**Volume per atom of Si3Sn (P3m1) as a function of pressure**

At what pressure does the volume per atom of Si3Sn (P3m1) equal 23.0 Å³ to within 0.1 Å³? This is determined by PBEsol calculations in GPAW. The set of permitted settings is restricted to 0, 1, 2 and 3 GPa.

Starting at 0 GPa, the result is 23.3 Å³. Present result: too high. Relevant relation: pressure lowers the volume per atom. Next setting: 1 GPa. Result at 1 GPa: 23.0 Å³. The result lies within the tolerance, so the search ends here.